## Search for the biaxial strain in the (001) plane that gives Ga3AlN4 (P-43m) the wanted in-plane stress

Calculations with r2SCAN+D3(BJ) (GPAW) were used to establish which biaxial strain in the (001) plane brings the in-plane stress of Ga3AlN4 (P-43m) to 2.74 GPa, with a tolerance of 0.60 GPa. At -2, -1, +1 and +2 %, and at no other setting, runs could be performed.

A value of −2.96 GPa is obtained in the first run, at −1 %. So far the result is too low, and more stretching needs more tensile stress. The search therefore moves to +2 %, where the value is 5.06 GPa.

The linear estimate based on the last two runs is about +1.1 %. Running at the nearest available setting, +1 %, yields 2.60 GPa. This lies within the tolerance, so the search ends here.